Using MACE 0.3.16 with MACE-MPA-0, transverse speed of sound is calculated candidate by candidate to find which of 10 crystals with the antifluorite structure reaches 5.4 km/s within 0.1 km/s.

From earlier calculations, the mean nearest-neighbour distance of every candidate is already known and is given in the following table.

| candidate | mean nearest-neighbour distance (Å) |
|---|---|
| Co2B | 2.096 |
| Ir2P | 2.403 |
| Al2Ru | 2.544 |
| Rh2As | 2.474 |
| Al2Ir | 2.550 |
| Ga2Au | 2.687 |
| Mg2Sn | 2.933 |
| Li2O | 2.019 |
| Pd2Si | 2.482 |
| Ir2Sb | 2.614 |

Among crystals with the antifluorite structure, a larger mean nearest-neighbour distance has mostly gone with a lower transverse speed of sound in earlier results. The choice of candidates follows this trend. The first candidate, Al2Ru, gives a transverse speed of sound of 2.5 km/s. Since the value is too low, Li2O is tried next, having a smaller mean nearest-neighbour distance of 2.019 Å. It yields 5.4 km/s. With this, the crystal sought is found after two runs.